So for Cu2HgGeS4 (I-42m), we're looking for the biaxial strain in the (100) plane where the in-plane stress comes out at 1.62 GPa, within 0.20 GPa. The runs are HSE12+SOC, done in the unnamed plane-wave code. We can't pick any setting we like. We can run at -2, -1, +1 and +2 %, and only there.

Start with -1 %. It comes out at -0.83 GPa. The last value was too low. We know more stretching needs more tensile stress. That tells us the side to search. +1 % is next, and it gives 0.79 GPa. A linear estimate from the last two runs says about +2.0 %. Closest available is +2 %. It gives 1.56 GPa. Close enough to 1.62 GPa. We can stop.